Which of 8 crystals that contain germanium reaches a band gap of 0.69 eV, to within 0.05 eV? Candidates are calculated in turn with rSCAN in VASP 6.6.1. Geometries come from a separate, earlier relaxation with PBEsol. For all candidates, the mean atomic mass is available beforehand:

```
candidate        structure  mean atomic mass (u)
Cs2Ge2Br3Cl3         P-4m2                 75.71
CoPdGe2             Pmn2_1                 77.65
Ge5Te3S2                Cm                 81.01
HfNiSiGe                Pm                 84.47
ZrTiGe2O6           P4/mmm                 38.03
ZrGe3O8                 Pm                 36.43
TiPtGe        half-Heusler                105.19
SiGe                 P-6m2                 50.36
```

Among crystals that contain germanium, a higher mean atomic mass mostly goes with a smaller band gap, according to earlier results. The search uses this trend to pick the next candidate. The search opens with CoPdGe2, at 0.00 eV. This is too low, so a crystal with a lower mean atomic mass is next: Cs2Ge2Br3Cl3, with 75.71 u. It gives 0.67 eV. With this result the crystal sought is found, and no further candidates are examined.